## Screening elemental crystals for a target elastic constant C44

Which of 10 elemental crystals reaches an elastic constant C44 of 82.31 GPa, within 3.00 GPa? To answer this, I computed the elastic constant C44 of one candidate at a time with r2SCAN in the unnamed code. From earlier calculations, I compiled the mean nearest-neighbour distance of all candidates, as listed below.

| candidate | structure | mean nearest-neighbour distance (Å) |
|---|---|---|
| Sn | R-3 | 2.8672 |
| Zr | hcp | 3.1900 |
| Ag | bcc | 2.8279 |
| Sr | bcc | 4.1658 |
| Ge | diamond | 2.4567 |
| Na | I4/mmm | 3.6614 |
| Y | fcc | 3.6044 |
| Ru | bcc | 2.6254 |
| Si | diamond | 2.3574 |
| Ga | fcc | 2.9334 |

Among elemental crystals, a larger mean nearest-neighbour distance has in earlier calculations mostly gone together with a lower elastic constant C44, and I relied on this to choose the next candidate. I began with Sn and found an elastic constant C44 of 25.55 GPa. Since the result is below the target, the next candidate was Si, with a smaller mean nearest-neighbour distance of 2.3574 Å. This gave 81.32 GPa. With this result inside the tolerance, I identified this crystal as the one sought.